### Strain along [010] under uniaxial stress needed for a chosen minimum direct gap in SrHgPBr (Pmm2)

We look for the strain along [010] under uniaxial stress at which SrHgPBr (Pmm2) has a minimum direct gap of 1.146 eV. A deviation of up to 0.008 eV is accepted. Each run is a revPBE+D3(BJ) calculation with CP2K. Runs are only possible at -2, -1, 0, +1 and +2 %.

The first run, at +2 %, gives 0.986 eV. Run one sat at the edge of the available settings. The value it gave was too low. So the search can only move one way from here. Next up is 0 %, which gives 1.053 eV.

A straight line through the last two runs reaches the target at about -2.8 %. The nearest available setting is -2 %, which gives 1.143 eV. This value is close enough to the target of 1.146 eV. The search took three runs.